Biaxial strain in the (001) plane needed for a target effective hole mass of Ta2O5 (Cmmm)

This search varies the biaxial strain in the (001) plane for Ta2O5 (Cmmm). The target effective hole mass is 2.08 mₑ, within 0.01 mₑ. Each run is a calculation with LDA in VASP. The available settings are -1.6, -0.8, 0, +0.8 and +1.6 %. No other setting can be run.

The search starts at 0 %. The result is 2.10 mₑ.
The value so far is too high. A second run follows at −1.6 %, to see which way to go. Result: 2.06 mₑ.
Drawing a straight line through the last two results points to about −0.80 %. The next run is at −0.8 %, the nearest possible. It gives 2.08 mₑ.
The result is close enough to the target. No further run is needed.

The table gives every run in sequence.

| strain (%) | hole mass (mₑ) |
|---|---|
| 0 | 2.10 |
| −1.6 | 2.06 |
| −0.8 | 2.08 |